The minimum direct gap of crystals that contain boron: finding a suitable crystal

In this exercise, the minimum direct gap of 11 crystals that contain boron is calculated candidate by candidate with HSE06@PBE in GPAW, until one is found at 1.38 eV within 0.10 eV. The structures on which these results rest had been relaxed with rev-vdW-DF2 beforehand. The mean atomic mass of each candidate is already known and is listed below.

```
candidate  structure  mean atomic mass (u)
AlB3N4          Pmm2                  14.4
GaB5As3N3      P-6m2                  32.5
GaB3P2N2        Pmm2                  24.0
AlB3As4         Pmm2                  44.9
AlBN2           P3m1                  16.5
AlBN2           C2/m                  16.5
GaB3PN3         Pmm2                  21.9
AlGa3B2N6       Amm2                  28.5
InBN2          P-62m                  38.4
AlB3P4          Pmm2                  22.9
GaB5P3N3       P-6m2                  21.6
```

Among crystals that contain boron, a higher mean atomic mass has mostly gone together with a smaller minimum direct gap in earlier results. We use this tendency to choose among the candidates.

Starting with AlB3P4, we obtain 1.72 eV. As the result is too high, we proceed to GaB3P2N2, whose mean atomic mass of 24.0 u is higher. The calculation gives 1.37 eV. The value is within the tolerance of the target, and this crystal is the one sought.